# Among crystals that contain gallium, a crystal with the right transverse speed of sound

Among 11 crystals that contain gallium, the search looks for one whose transverse speed of sound comes to 2.221 km/s, give or take 0.050 km/s, calculating candidates one by one with MACE-MPA-0 in MACE 0.3.16.

The following table gives the known mean atomic mass for every candidate.

| candidate | structure | mean atomic mass (u) |
|---|---|---|
| GaTe | rock salt | 99 |
| GaIn3Cu4O8 | P2/m | 50 |
| Ga2In3P5 | Imm2 | 64 |
| AlGa3In4N8 | P-4 | 50 |
| GdGa3O6 | C2/m | 46 |
| BaGaGeH | P3m1 | 70 |
| Al2GaIn3As4P2 | C2 | 69 |
| Ga2InSb3 | R3 | 103 |
| Al3GaPt2 | Pn-3m | 90 |
| AlGa2P2N | P3m1 | 40 |
| MgAlGa3CdSe8 | R3m | 72 |

Among crystals that contain gallium, the mean atomic mass and the transverse speed of sound tend to move in opposite directions in earlier results, so a higher mean atomic mass points to a lower transverse speed of sound. This helps decide where to look. For Ga2In3P5, the first crystal tried, the result is 2.793 km/s. That is too high, so the next candidate should have a higher mean atomic mass: Al3GaPt2, with 90 u. It gives 1.892 km/s. That is too low, so the next candidate should have a lower mean atomic mass: MgAlGa3CdSe8, with 72 u. It gives 1.979 km/s. The result falls short, which calls for a crystal with a lower mean atomic mass. The choice falls on Al2GaIn3As4P2, at 69 u, and the calculation gives 2.505 km/s. Being too high, the result points towards a higher mean atomic mass, so BaGaGeH is tried next. Its mean atomic mass is 70 u, and it yields 2.255 km/s. That falls inside the tolerance, so this is the crystal the search set out to find.